The band gap of AlB2P3 (P3m1) is to be brought to 0.164 eV (tolerance 0.008 eV) by varying the strain along [0001] under uniaxial stress. Each run uses PBE in Quantum ESPRESSO 7.5. Only the following settings are open for runs: -1, -0.5, 0 and +0.5 %.

At 0 % the first run gives 0.224 eV. Above target. To find the direction, a second run at -1 %: 0.325 eV. From a linear estimate through the last two points, the target lies at about +0.59 %. The nearest setting available is +0.5 %, which gives 0.165 eV. That meets the target 0.164 eV within tolerance. Search stopped after three runs.

The table gives every run in order of execution.

```
strain (%)  band gap (eV)
0                   0.224
-1                  0.325
0.5                 0.165
```